Pressure and the density of Y2TaNbO8 (C222): locating a target value

The task is to find the pressure at which Y2TaNbO8 (C222) has a density of 5.459 g/cm³. A deviation of 0.010 g/cm³ is allowed. Each run is a calculation with PBE, done in VASP 6.6.1. Calculations are available only at 0, 1.5, 3 and 6 GPa.

The first setting is 1.5 GPa. The value there is 5.411 g/cm³. We have a value that is too low. It is known that pressure raises the density. This points to 3 GPa as the next setting. That run gives 5.461 g/cm³.

This meets the target of 5.459 g/cm³ within the tolerance. The search took two runs. For exactly 5.459 g/cm³, interpolation between the runs gives about 2.94 GPa.